We used Quantum ESPRESSO with PBEsol to work out which pressure gave Co2NiSi6 (P-3m1) a density of 5.45 g/cm³, allowing 0.02 g/cm³ either way. Only the settings 0, 4, 8, 12 and 16 GPa are admissible for the calculations.

We started at 0 GPa and got 5.07 g/cm³. At this point the value was too low. We knew that pressure raises the density, so we moved to 4 GPa, which gave 5.16 g/cm³.

The linear estimate from the last two runs put the target at about 16.9 GPa, so we went to 16 GPa, the nearest available setting. That gave 5.44 g/cm³. That was within the tolerance, so we stopped there.